## Finding a chosen band gap among crystals of space group Imma

Here we look for a crystal among 12 crystals of space group Imma with a band gap of 2.5 eV, within 0.2 eV, calculating the band gap with PBE0 in VASP candidate by candidate. All calculations start from structures that had already been relaxed with PBEsol. For every candidate, the mean atomic mass is known in advance. Here it is:

| candidate | mean atomic mass (u) |
|---|---|
| BaHfGe2O7 | 52.10 |
| Mg2ZrO4 | 29.12 |
| BaGe2SnO7 | 46.66 |
| SiGe4 | 63.72 |
| CdTiO3 | 41.65 |
| CaTa2SnO7 | 57.52 |
| Mg2HfO4 | 41.59 |
| Si2GeN4 | 26.40 |
| Si2PbN4 | 45.63 |
| Li2HSeCl | 25.86 |
| BaZrGe2O7 | 44.16 |
| HfSi2N4 | 41.53 |

In earlier results for crystals of space group Imma, the ones with a higher mean atomic mass mostly had a smaller band gap. This serves as a guide for the search. A first calculation for BaZrGe2O7 yields a band gap of 4.7 eV. That is too high, so the next candidate has a higher mean atomic mass: CaTa2SnO7, with 57.52 u. It gives 2.5 eV. This is the crystal that was being looked for, so the search ends here.